I wanted one of 11 crystals that contain tantalum with a formation energy of -0.7880 eV/atom, within 0.1000 eV/atom. The candidates were calculated one by one with PBE in the unnamed plane-wave code.

The table below lists the volume per atom of each candidate, as known from earlier calculations.

| candidate | volume per atom (Å³) |
|---|---|
| Hf2Ta5N7 (C2/m) | 11.05 |
| ScTaCo2 (P4/mmm) | 15.09 |
| HfTa2Nb2Ge5 (R3m) | 18.57 |
| TaSnS2 (P6_3/mmc) | 21.30 |
| Ca4TaNbAl2O12 (I4/mmm) | 11.83 |
| TaSbP4O10 (Pc) | 15.39 |
| SrLi2Ta2Te7 (I4/mmm) | 29.10 |
| TaNb2MoC3 (R3m) | 12.18 |
| TaInGe2O6 (P4/mmm) | 13.54 |
| Mg4Ta2O9 (P-3c1) | 11.09 |
| TiTaN (P4/nmm) | 12.75 |

What helps here is that, in earlier results for crystals that contain tantalum, a larger volume per atom has mostly come with a higher formation energy. So the volume per atom can guide which one to check. I started with SrLi2Ta2Te7, which gives -0.4299 eV/atom. That's too high, so next is a crystal with a smaller volume per atom: TaSnS2, at 21.30 Å³. It gives -0.8635 eV/atom. This crystal fits -0.7880 eV/atom, which means the search is over after two runs.